For InP (zinc blende), I'm looking for the share of In replaced by Ga that gives a Debye temperature of 379 K ± 7 K, using PBE in Quantum ESPRESSO. The settings we could run are 0, 25, 50, 75 and 100 %. Nothing in between was computed.

At 100 % the result is 428 K. First run: an extreme setting, and the value is too high. There is nothing further out in that direction, so the search moves the other way. 50 % gives 345 K. A straight line through the last two runs reaches the target at about 70 %. The nearest available setting is 75 %, which gives 381 K. Close enough to the target of 379 K. Done after three runs.